Task: find the pressure at which H11C19 (P2_1/c) has an effective hole mass of 2.87 mₑ (tolerance 0.05 mₑ). Calculations are run with TASK in VASP. Prior to these calculations, all structures had been relaxed with r2SCAN+D3(BJ). The available settings are limited to 0, 0.5, 1 and 2 GPa.

Run 1, at 0.5 GPa: 3.23 mₑ. Above target. To learn the direction, 2 GPa is tried next: 2.52 mₑ.

The last two runs, joined by a straight line, put the target near 1.26 GPa. At 1 GPa, the nearest available setting, 2.90 mₑ is obtained. This falls within the tolerance, so no further settings were tried.